**Value of biaxial strain in the (11-20) plane giving a required volume per atom for Mg2Zn3O5 (R3m)**

At which biaxial strain in the (11-20) plane does the volume per atom of Mg2Zn3O5 (R3m) reach 11.78 Å³, within 0.01 Å³? Calculations with PBEsol in VASP answer this. Calculations can be run at -2.25, -1.5, -0.75 and 0 % only.

Starting at 0 % gives 11.87 Å³. So far the result is too high, and because stretching a crystal usually gives it more volume, the search moves to -0.75 %: 11.77 Å³. This meets the target within the tolerance. The search ends after two runs.